The density of Y2TeSe2 (I-4m2) is to be brought to 5.189 g/cm³, within 0.020 g/cm³, by adjusting the pressure. Each run is a PBEsol calculation in GPAW. Results can be obtained at 0, 2, 4 and 6 GPa and at no other setting.

The first calculation, at 0 GPa, yields 4.688 g/cm³. Given that pressure raises the density, a value that is too low points towards 2 GPa. The run at that setting gives 4.866 g/cm³. The straight line through the two most recent results meets the target at about 5.6 GPa. The nearest possible setting is 6 GPa, and it gives 5.176 g/cm³. This falls within the tolerance of the target, so the search ends.